**Tuning the density of AlGaO3 (R3c): a search over biaxial strain in the (0001) plane**

At which biaxial strain in the (0001) plane does the density of AlGaO3 (R3c) come to 5.27 g/cm³, within 0.01 g/cm³? Calculations with PET-OMat-S+D3(BJ), run in UPET, are used to find out. Calculations are available only at -1.5, -0.75, 0, +0.75 and +1.5 %.

The first run, at 0 %, gives 5.21 g/cm³. At this stage the result is too low. It is known that stretching a crystal usually lowers its density, so the search moved to -1.5 %, which gave 5.32 g/cm³. A linear estimate from the last two runs puts the target at roughly -0.82 %. The closest setting available is -0.75 %, and it gives 5.27 g/cm³. This meets the target within the tolerance, so the search is complete after three runs.

The runs discussed, in the order in which they were done:

| strain (%) | density (g/cm³) |
|---|---|
| 0 | 5.21 |
| -1.5 | 5.32 |
| -0.75 | 5.27 |